Locating a specified band gap among crystals that contain carbon

The task is to find which of 8 crystals that contain carbon has a band gap of 3.98 eV, within 0.20 eV. The band gap is calculated for one candidate at a time with HSE06 in VASP. These calculations start from structures relaxed with another method, r2SCAN+rVV10.

For all candidates, the mean atomic mass is known beforehand:

| candidate | structure | mean atomic mass (u) |
|---|---|---|
| SiC | P6_3/mmc | 20.0 |
| CS2 | Pa-3 | 25.4 |
| CO2 | P4_2/mnm | 14.7 |
| Hf2CS2 | I4/mmm | 86.6 |
| Se2C | Pbcn | 56.7 |
| Se2C | CdI2 type | 56.7 |
| Se2C | Pa-3 | 56.7 |
| Te2C | CdI2 type | 89.1 |

In crystals that contain carbon, the band gap is mostly smaller when the mean atomic mass is higher, as earlier results show. The search uses this trend to pick candidates. Calculation of Hf2CS2 comes first and gives 0.00 eV. Too low. The next candidate, Se2C (Pbcn), has a lower mean atomic mass of 56.7 u and gives 2.77 eV. Since the value is below the target, a crystal with a lower mean atomic mass is chosen next. This is CS2, at 25.4 u, and it gives 4.08 eV. The value meets the target 3.98 eV within the tolerance, so this crystal is the result of the search.